## Tuning the effective hole mass of TiSnPb2O6 (R3m) through the strain along [0001] under uniaxial stress

The aim of this part of the work was to locate the strain along [0001] under uniaxial stress for which the effective hole mass of TiSnPb2O6 (R3m) equals 0.808 mₑ within a tolerance of 0.006 mₑ. The calculations were carried out with LDA in VASP. The structures entering the calculations were taken from an earlier relaxation with PBE. Since runs are possible only at -1.6, -0.8, 0, +0.8 and +1.6 %, the answer is restricted to these values.

We began at 0 %, where the calculation yields 0.868 mₑ.

Being too high, this result called for a second run to establish the direction of change. At +0.8 %, we obtain 0.902 mₑ.

From a linear estimate through the previous two runs, the target should lie at about −1.41 %. The closest setting that can be used is −1.6 %, and it gives 0.797 mₑ.

Since the target falls between the values obtained at −1.6 % and 0 %, we chose −0.8 %, which lies between them, and obtained 0.827 mₑ.

The target of 0.808 mₑ falls between the results obtained at −1.6 % and −0.8 %, which are neighbours among the available settings. Neither result is within the tolerance, however, and the search therefore found no setting. The closest is −1.6 %, which gave 0.797 mₑ, while linear interpolation puts the crossing at about −1.31 %.

For completeness, every run discussed in this section is collected in the following table, arranged in the order in which it was carried out.

| strain (%) | hole mass (mₑ) |
|---|---|
| 0 | 0.868 |
| 0.8 | 0.902 |
| −1.6 | 0.797 |
| −0.8 | 0.827 |